### Which of the crystals that contain arsenic has the required density

Exercise: which of 16 crystals that contain arsenic has a density of 2.75 g/cm³, within 0.10 g/cm³? The density is calculated one candidate at a time with LDA in GPAW. The candidates and their known mean atomic masses:

| candidate | structure | mean atomic mass (u) |
|---|---|---|
| Al2In4B2Sb3As5 | Amm2 | 79.67 |
| AlTlAsP | R3m | 84.31 |
| GaBSbAs | P3m1 | 69.30 |
| Al4Bi2SbAs | P-42m | 90.32 |
| In4AsP3 | Pmm2 | 78.39 |
| BaCuAs | P-6m2 | 91.93 |
| Ga2In2SbAs3 | Amm2 | 89.45 |
| AlGaAsP | P-4m2 | 50.65 |
| Ga2AsP | F-43m | 61.34 |
| Al3GaAsP3 | Cm | 39.81 |
| GaIn2SbAs2 | I-4m2 | 95.16 |
| LiAs | P4/mmm | 40.93 |
| AlGaSbAs | R3m | 73.35 |
| Al4AsP3 | Cm | 34.47 |
| TaNbWAsP2 | Cm | 99.09 |
| Al3Ga3AsP5 | P3m1 | 43.33 |

In earlier results for crystals that contain arsenic, crystals with a higher mean atomic mass mostly have a higher density. This rule, which applies to crystals that contain arsenic, directs the search.

1. Start with AlTlAsP. The result is 5.79 g/cm³.
2. This result is too high. A crystal with a lower mean atomic mass is tried next. That is AlGaAsP, with a mean atomic mass of 50.65 u. It gives 3.97 g/cm³.
3. The result exceeds the target. We therefore choose Al4AsP3, whose mean atomic mass is lower (34.47 u), and obtain 2.77 g/cm³.

The result for Al4AsP3, 2.77 g/cm³, satisfies the condition. The search ends after three runs.